At which share of Cd replaced by Ti does the maximum gap near the Fermi level of CdSe (wurtzite) come to 1.120 eV, within 0.010 eV? This is determined with HSE06 in VASP 6.6.1. The calculations use structures previously relaxed with r2SCAN. Calculations are available only at 0, 5.56, 12.5 and 25 %.

A first run at 5.56 % gives 1.276 eV. The result is above the target. To find the direction, a second run is made at 12.5 %, which gives 1.137 eV.

Since the last step fell short, the run at 25 %, further in the same direction, follows and gives 1.089 eV. Between the neighbouring settings 12.5 % and 25 % the result passes the target of 1.120 eV, yet neither run is within tolerance. The nearest result is 1.137 eV, from 12.5 %. Interpolating linearly gives about 16.9 % for the target.

Below, each run is listed in the order in which it was carried out.

\begin{tabular}{lr}
\hline
share replaced (\%) & max. gap near the Fermi level (eV) \\
\hline
5.56 & 1.276 \\
12.5 & 1.137 \\
25 & 1.089 \\
\hline
\end{tabular}